The aim is to find, among 10 crystals of space group P-4m2, one whose degree of spin polarisation near the Fermi level is 12.42 % to within 2.00 %. Each candidate is calculated in turn with SCAN, using VASP. The crystal structures used here had been relaxed beforehand with PBEsol.

We already have the mean atomic mass for all candidates, as listed below.

| candidate | mean atomic mass (u) |
|---|---|
| Al2Co2CuPt | 71.7 |
| Al2CuPtRu2 | 85.8 |
| AlFeNi3Pd3 | 72.3 |
| La2CoCuSb4 | 110.9 |
| TiNbO4 | 34.1 |
| AlFeCu3Pd3 | 74.1 |
| Mg2Co3Pt3C2 | 83.5 |
| MnFeCo3Ni3 | 58.0 |
| NbVO4 | 34.6 |
| Mn3In2Re3C2 | 97.7 |

For crystals of space group P-4m2, earlier calculations suggest that the mean atomic mass and the degree of spin polarisation near the Fermi level tend to move in opposite directions: a higher mean atomic mass mostly means a lower degree of spin polarisation near the Fermi level. That guides which candidate to try.

1. The search begins with Mg2Co3Pt3C2. Its degree of spin polarisation near the Fermi level is 27.23 %.
2. The value lies above the target, and Mn3In2Re3C2, whose mean atomic mass of 97.7 u is higher, is tried next. The result is 19.88 %.
3. The result is too high, so the next mean atomic mass should be higher. La2CoCuSb4 has 110.9 u. It gives 7.44 %.

We are closing this search with no hit. Judging by the results so far and the rule we searched by, the mean atomic mass of the wanted crystal should lie between 97.7 u and 110.9 u. None of the untried candidates has a mean atomic mass in that interval. The closest was La2CoCuSb4, with 7.44 %.